### Li3Sb (Fm-3m): finding the pressure that gives a chosen mean nearest-neighbour distance

For Li3Sb (Fm-3m), the mean nearest-neighbour distance depends on the pressure. Runs with PBEsol in GPAW 26.7.0 are used to find where it equals 2.8144 Å, within 0.0080 Å. Calculations can be run only at the settings 0, 3, 6 and 9 GPa.

At 9 GPa, the calculation yields 2.6509 Å. The value so far is too low. It is known that pressure usually brings the atoms closer together. The next setting is therefore 3 GPa, on the side this points to. It gives 2.7483 Å. By a linear estimate, the target lies at about −1.1 GPa. The closest setting we can use is 0 GPa, which gives 2.8184 Å. The tolerance is satisfied. The search therefore ends.

The table below lists all runs described above in the order in which they were made.

| pressure (GPa) | mean nearest-neighbour distance (Å) |
|---|---|
| 9 | 2.6509 |
| 3 | 2.7483 |
| 0 | 2.8184 |